To find out at which strain along [110] under uniaxial stress the volume per atom of La2MgGe2 (P4/mbm) equals 25.76 Å³ within 0.02 Å³, a series of PET-OMat-S runs was made in UPET. Keep in mind that results exist only at -3, -2, -1 and 0 %.

We start at 0 %, which gives 26.19 Å³. So far the result is too high. We know that stretching a crystal usually gives it more volume, so the search moves to -2 %. That run gives 25.90 Å³. Drawing a straight line through the last two results puts the target near -3.0 %. The nearest setting we can use is -3 %, with a result of 25.75 Å³. That result is within the tolerance, which ends the search.